We determine the biaxial strain in the (001) plane at which the volume per atom of ZrTiO4 (C2/m) reaches 12.920 Å³ within 0.009 Å³, using PBE calculations in VASP. Calculations are available only at the following settings: -1.5, -1, -0.5 and 0 %.

Starting at 0 %, the calculation returns 13.114 Å³. The current value is too high. Since stretching a crystal usually gives it more volume, the next run uses −1 % and gives 12.985 Å³. From a straight line through the last two runs, the target lies at about −1.50 %. The run at −1.5 %, the closest available setting, gives 12.925 Å³. This agrees with the target within the tolerance. The search ends after three runs.